Among 11 sheets that contain zirconium, one with an ionisation energy of 7.806 eV, within 0.050 eV, is sought. Calculations use PBE+D3(BJ) in VASP, one candidate per run.

For each candidate, the band gap is available from earlier calculations. The values are as follows.

| candidate | form | band gap (eV) |
|---|---|---|
| ZrHfTiSe6 | single layer | 0.000 |
| ZrSeS | turned 180°, S over S | 0.552 |
| ZrS2 | parallel, S over S | 0.990 |
| ZrHf3S8 | 2 layers | 1.065 |
| Zr2TiSnN4Cl4 | 2 layers | 1.340 |
| ZrHf2Se3S3 | 3 layers | 0.507 |
| ZrHfSe2S2 | 3 layers | 0.502 |
| ZrHfS4 | 4 layers | 0.953 |
| ZrV2H2O6 | single layer | 2.758 |
| ZrCl2 | 2 layers | 0.877 |
| ZrHfSe3S | single layer | 0.522 |

Earlier results for sheets that contain zirconium mostly pair a larger band gap with a higher ionisation energy. The next candidate is chosen on that basis. Candidate one, ZrHf3S8, yields 6.320 eV. To raise the value, ZrV2H2O6 (band gap 2.758 eV, so larger) is tried: 7.810 eV. With this result inside the tolerance, this crystal is the answer. The search ends.